## Which of the crystals that contain cadmium has the wanted band gap

Here, 9 crystals that contain cadmium are candidates, and the task is to find one whose band gap is 0.98 eV, within 0.03 eV. Band gap is calculated for each in turn with RPBE in Elk. The crystal structures had been relaxed with PBEsol before these calculations. Known values of mean atomic mass for all candidates are as follows.

```
candidate	mean atomic mass (u)
Cd2PI (R3m)	95.7
Cd2SeS (P-4m2)	84.0
CdSe (wurtzite)	95.7
CdS (wurtzite)	72.2
CdTe (wurtzite)	120.0
Cd4TeSe2S (P-42m)	95.9
ZnCd3SeS3 (R3m)	72.2
CdTe (zinc blende)	120.0
CdZnS2 (P-4m2)	60.5
```

Earlier results for crystals that contain cadmium show that those with a higher mean atomic mass mostly have a smaller band gap, and this guides the choice.

The first candidate is Cd2PI, with a band gap of 0.28 eV. Too low. Next comes CdZnS2, whose mean atomic mass is lower at 60.5 u, and it gives 1.68 eV. Since the result is too high, Cd2SeS is chosen for its higher mean atomic mass (84.0 u). It gives 0.99 eV. This is within the tolerance of the target, so this crystal is the one sought.